Target: a band gap of 0.47 eV, within 0.04 eV. Candidates: 10 crystals that contain selenium. Each is calculated with revPBE+D3(BJ) in Quantum ESPRESSO 7.5, one at a time. Relaxation of the structures was done earlier with PBE+D3(BJ), not with the method used here. We already have the mean atomic mass for every candidate, as follows.

\begin{tabular}{lr}
\hline
candidate & mean atomic mass (u) \\
\hline
Sb2Se3 (R-3m) & 96.1 \\
Bi2Se3 (Immm) & 131.0 \\
Al4Se3S (P3m1) & 47.1 \\
In4Se3S (P3m1) & 91.0 \\
Bi2Sb2Te2Se3S (Pm) & 118.6 \\
Ga3InSe3S (P3m1) & 74.1 \\
GeBiSbSe4 (R3m) & 102.8 \\
GaSe (R3m) & 74.3 \\
InSbSe3 (R3m) & 94.7 \\
Ga4Se3S (P3m1) & 68.5 \\
\hline
\end{tabular}

Earlier results for crystals that contain selenium show that those with a higher mean atomic mass mostly have a smaller band gap. This guides the choice.

A first calculation on Ga3InSe3S gives 0.88 eV. This is too high. A crystal with a higher mean atomic mass is next: Sb2Se3, with 96.1 u. It gives 0.00 eV. A linear estimate from the last two results gives a mean atomic mass of about 84.3 u. The closest remaining candidate is In4Se3S (91.0 u), which gives 0.45 eV. That is within the tolerance, so this crystal is the one sought. The search took three runs.